Crystals of space group P1: selection by bulk modulus

To identify which of 10 crystals of space group P1 had a bulk modulus of 170 GPa within 5 GPa, the candidates were calculated individually with PET-MAD-S 1.6 in UPET.

The table below gives the mean nearest-neighbour distance of every candidate, as known from previous calculations.

```
candidate      mean nearest-neighbour distance (Å)
AlInCu2SeS3                                   2.32
Be2SiSnSb2As2                                 2.37
Mg4Si3GeN8                                    1.83
Zr4Se3S5                                      2.57
Cd12TeSeS10                                   2.56
TaNbN                                         2.15
AlGaCu2SeS3                                   2.29
Cd4HgTe4Se                                    2.76
Li4Ge2Se5S                                    2.38
AlTlCu2SeS3                                   2.34
```

Earlier work on crystals of space group P1 had shown a general tendency for a larger mean nearest-neighbour distance to accompany a lower bulk modulus, and the search followed this tendency.

The first candidate was AlTlCu2SeS3, whose bulk modulus came out as 70 GPa.

The value lay below the target, so the search moved to a smaller mean nearest-neighbour distance. For Mg4Si3GeN8, with 1.83 Å, the calculation gave 168 GPa.

The value agreed with the target of 170 GPa, so this crystal was taken as the one sought.